## Finding the biaxial strain in the (010) plane that gives Mo2TeSe3 (Pmm2) the wanted mean nearest-neighbour distance

The question is at which biaxial strain in the (010) plane the mean nearest-neighbour distance of Mo2TeSe3 (Pmm2) reaches 2.5507 Å, within 0.0006 Å. I answer it with PBE+D3(BJ) calculations in VASP. The settings open to me are -2.25, -1.5, -0.75 and 0 %. Nothing in between can be run.

My first setting was -0.75 %, which gives 2.5549 Å. The value so far is too high. Since stretching a crystal usually moves its atoms apart, I moved to -2.25 %, which gave 2.5468 Å. The straight line through the last two results meets the target at about -1.53 %. At -1.5 %, the closest setting, the result is 2.5507 Å. This is close enough to the target of 2.5507 Å, and the search ends after three runs.

The complete run log, in order of execution, is as follows.

| strain (%) | mean nearest-neighbour distance (Å) |
|---|---|
| -0.75 | 2.5549 |
| -2.25 | 2.5468 |
| -1.5 | 2.5507 |